Which of 11 crystals of space group R3c has a minimum direct gap of 0.52 eV, within 0.10 eV? To answer this, the minimum direct gap is calculated for one candidate at a time with PBEsol in GPAW 26.7.0. For each candidate, the volume per atom is already known from previous calculations and is tabulated below.

```
candidate  volume per atom (Å³)
SnPbO3                   13.564
AlGaO3                    9.286
MgGeSe3                  22.319
Ag3BiO3                  16.286
ScBiO3                   13.482
TiVO3                     9.999
Ag3PS3                   20.090
KTaS3                    22.272
NaTaS3                   20.755
ZnSiO3                    8.488
Li3BiS3                  19.285
```

Previous work on crystals of space group R3c shows that a larger volume per atom usually goes with a smaller minimum direct gap. Within crystals of space group R3c, this serves as a guide when choosing which candidate to calculate. The first candidate is MgGeSe3, with a minimum direct gap of 0.28 eV. That falls short, so the next candidate is NaTaS3, with a smaller volume per atom of 20.755 Å³. The calculation gives 0.79 eV. Joining the last two results by a straight line gives a volume per atom of about 21.583 Å³ for the target. KTaS3, with 22.272 Å³, is the closest of those remaining and gives 0.50 eV. This is the crystal sought, as its value is close enough to 0.52 eV.